Using VASP with PBEsol, we search for the biaxial strain in the (100) plane at which BaCa2Ti3O9 (Cmmm) has a band gap of 1.69 eV, to within 0.01 eV. Runs can be done at 0, +0.5, +1 and +1.5 %, but not at any setting in between or beyond.

The first run, at 0 %, gives 1.77 eV. The value from the first run, taken at one end of the settings, is too high. Settings on one side are all that is left to try. Next comes +1 %, giving 1.73 eV. The direction was right, but the step fell short. Continuing to +1.5 % gives 1.69 eV. That is close enough to the target of 1.69 eV, so the search ends after three runs.